At which biaxial strain in the (0001) plane does the minimum direct gap of SiO2 (P3_121) reach 8.038 eV, within 0.010 eV? Calculations with HSE06@PBE in GPAW 26.7.0 can answer this. The structures themselves were not relaxed here. That was done before, with PBEsol. Runs were possible at a fixed set of settings only. These were -1.5, 0, +1.5 and +3 %.

At 0 %, the calculation gives 7.971 eV. That is too low. One run does not show which way to go, so we try +1.5 %. It gives 7.902 eV. A linear estimate from the last two results points to about -1.5 %. We run the closest setting, -1.5 %, and get 8.033 eV. This is close enough to the target of 8.038 eV. The search stops after three runs.

All of these runs are collected in the table below. They appear in the order they were made.

| strain (%) | minimum direct gap (eV) |
|---|---|
| 0 | 7.971 |
| 1.5 | 7.902 |
| -1.5 | 8.033 |